We look for the biaxial strain in the (001) plane that brings the minimum direct gap of Cr2MoSi6 (C222) to 0.479 eV, allowing a deviation of 0.009 eV. The runs are PBE calculations carried out in Quantum ESPRESSO 7.5. Here the available settings are -2.4, -1.6, -0.8 and 0 %, and results exist for no others.

We begin at 0 % and obtain 0.423 eV. We started at one end of the available settings, and the value there is too low. Only the settings on the opposite side can help, so the next run uses -0.8 % and yields 0.478 eV. Since this lies within the tolerance of the target value, we stop here, having made two runs in total.